We want to find the pressure that brings the lattice parameter b of VSnS4 (Cmmm) to 7.89 Å, give or take 0.01 Å, using PBEsol in VASP. Runs can be done at 0, 1.5, 3 and 6 GPa, but not at any setting in between or beyond.

We start at 0 GPa and get 8.06 Å. Physics helps here: pressure usually shortens the lattice parameters. As the current value is too high, we move to 1.5 GPa. The result is 8.01 Å. Drawing a straight line through the last two points puts the target near 5.1 GPa, so we run at 6 GPa, the closest setting available, and get 7.89 Å. This result is close enough, so no further runs are needed.

Here is the full list of runs, kept in the order in which we made them.

| pressure (GPa) | b (Å) |
|---|---|
| 0 | 8.06 |
| 1.5 | 8.01 |
| 6 | 7.89 |